Using PBE in VASP, we search for the biaxial strain in the (001) plane at which the mean nearest-neighbour distance of TaAl6Cu2Mo2 (Cm) comes to 2.6250 Å, allowing a deviation of 0.0003 Å. The setting must come from the list -1.6, -0.8, 0, +0.8 and +1.6 %, as these are the only values at which a run is possible.

The search opens with a run at 0 %. It yields 2.6239 Å. The value falls short of the target, and one point alone gives no direction. We therefore run at -0.8 % and find 2.6248 Å. The value falls within the tolerance, which concludes the search.